# Finding the biaxial strain in the (100) plane at which Hf2SiSnO8 (I-4m2) reaches a target volume per atom

We want a volume per atom of 12.36 Å³ for Hf2SiSnO8 (I-4m2), within 0.03 Å³. The setting to change is the biaxial strain in the (100) plane. All runs are r2SCAN calculations in the unnamed plane-wave code. The available settings are 0, +1.5, +3 and +4.5 %. Runs at any other setting are not possible.

At +1.5 %, the first run gives 12.14 Å³. From physics we know that stretching a crystal usually gives it more volume. The current value is too low, so we move to +4.5 %. The result is 12.62 Å³.

By a straight line through the last two runs, the target lies near +2.9 %. The nearest setting is +3 %. It yields 12.37 Å³. The result lies within the tolerance of the target value. We stop.